Target longitudinal speed of sound for LiF (rock salt): search over pressure

The pressure is sought at which LiF (rock salt) has a longitudinal speed of sound of 8.669 km/s, to within 0.100 km/s. The longitudinal speed of sound is calculated with PBE using Quantum ESPRESSO. Calculations are available only at the following settings: 0, 5, 10, 15 and 20 GPa.

Run 1 is made at 5 GPa and gives 7.761 km/s. The value is too low. One run does not indicate the direction, so a second run follows at 10 GPa, giving 8.264 km/s. A linear estimate based on the last two runs points to about 14.0 GPa, and the nearest available setting, 15 GPa, yields 8.683 km/s. This meets the target within the tolerance. In total, three runs were needed.

All runs are collected in the following table in the order of execution.

```
pressure (GPa),longitudinal speed of sound (km/s)
5,7.761
10,8.264
15,8.683
```